We search for the biaxial strain in the (0001) plane that brings the mean nearest-neighbour distance of Ti5C2N3 (R-3m) to 2.1068 Å, allowing 0.0010 Å, using MS2 in VASP. Calculations can be done at -3, -2, -1 and 0 % only, which sets the resolution of the answer.

We start at -1 % and obtain 2.1166 Å. The current result is too high, and stretching a crystal usually moves its atoms apart. The search accordingly continues with -3 % and obtains 2.0976 Å. A linear estimate from the last two runs puts the target near -2.0 %. We run at -2 %, the closest available setting, and obtain 2.1069 Å. This meets the target: at -2 % the value is 2.1069 Å, after three runs.

Table of runs to date, in the order performed:

| strain (%) | mean nearest-neighbour distance (Å) |
|---|---|
| -1 | 2.1166 |
| -3 | 2.0976 |
| -2 | 2.1069 |